Among 8 crystals that contain gallium, one with an elastic constant C33 of 84.6 GPa, within 8.0 GPa, was sought. Each candidate was calculated in turn with r2SCAN in the unnamed plane-wave code.

The table below lists the volume per atom of the candidates, taken from earlier calculations.

```
candidate	structure	volume per atom (Å³)
Ga2In5As7	R3m	26.86
Ga2In5Sb7	R3m	33.45
GaIn6P7	R3	24.89
Ga2In5N7	R3m	14.39
GaIn6As7	R3	27.59
Zn2GaPN4	I-4	10.60
Ga3AsN2	I-4m2	14.55
GaIn6Sb7	R3	34.21
```

Among crystals that contain gallium, a larger volume per atom mostly went with a lower elastic constant C33 in earlier results, and the search made use of this.

First, Ga2In5As7 was calculated, giving 117.5 GPa.

The value exceeded the target, so the search moved to a larger volume per atom, taking GaIn6As7 (27.59 Å³). It gave 113.9 GPa.

Being too high, this pointed to a crystal with a larger volume per atom. The choice was Ga2In5Sb7, with 33.45 Å³, and it gave 86.0 GPa.

This crystal met the target of 84.6 GPa and was therefore the one sought.